## Crystals of space group P3m1: crystal with a given density

Task: among 10 crystals of space group P3m1, find one with a density of 5.5 g/cm³ (tolerance 0.1 g/cm³). Method: rSCAN, in GPAW, one candidate per run. The mean atomic mass of each candidate is already known:

| candidate | mean atomic mass (u) |
|---|---|
| GaAlP2 | 39.7 |
| GeSiC2 | 31.2 |
| GaAlN2 | 31.2 |
| GaAlAs2 | 61.6 |
| Al4Sb2AsP | 57.2 |
| In2CS | 68.4 |
| MgZnSe2 | 61.9 |
| In3P2N | 70.1 |
| HgZnTe2 | 130.3 |
| ZnCdSe2 | 83.9 |

The choice is guided by earlier results for crystals of space group P3m1, in which those with a higher mean atomic mass mostly also have a higher density. Run 1, GaAlP2: 3.2 g/cm³. The result falls short of the target. Next: HgZnTe2, whose mean atomic mass is higher (130.3 u). Result: 6.8 g/cm³. Too high, so a crystal with a lower mean atomic mass is next: In3P2N, with mean atomic mass 70.1 u. It gives 5.3 g/cm³. A straight line through the last two results puts the target at a mean atomic mass of about 78.1 u. Nearest among those left: ZnCdSe2 (83.9 u), which gives 5.4 g/cm³. The result matches the target 5.5 g/cm³, so this is the crystal looked for. The search stops after four runs.